At which biaxial strain in the (110) plane does MnFe2Ni9 (P4/mmm) attain a density of 8.31 g/cm³, within a tolerance of 0.03 g/cm³? Calculations with MEAM in LAMMPS 22 Jul 2025 are used to answer this. Calculations are available only at the following settings: -1.5, 0, +1.5 and +3 %.

A first calculation is carried out at +1.5 %. It gives 8.38 g/cm³. At this stage the result is too high. It is known that stretching a crystal usually lowers its density. The search therefore moves to +3 %, where the calculated value is 8.21 g/cm³. Since +1.5 % and +3 % are neighbours and their results fall on either side of 8.31 g/cm³ without meeting the tolerance, no further setting remains to be tried. Of the two, +1.5 % comes closest, with 8.38 g/cm³. Interpolating linearly gives an estimate of about +2.1 %.